We want to find the biaxial strain in the plane normal to [001] at which ZnS (wurtzite) has a width of the top valence band of 2.45 eV, to within 0.01 eV. The calculations use PBEsol in the unnamed code. Only the settings -3, -2.4, -1.8, -1.2, -0.6 and 0 % can actually be computed here.

A first run at -1.2 % comes out at 2.34 eV. That is too low, and one run cannot tell us which way to go, so we try 0 % next. It gives 2.23 eV. Drawing a straight line through the last two results, we expect the target at about -2.40 %. At -2.4 %, the nearest setting we can use, the result is 2.44 eV. That is within the tolerance, so the search ends here after three runs.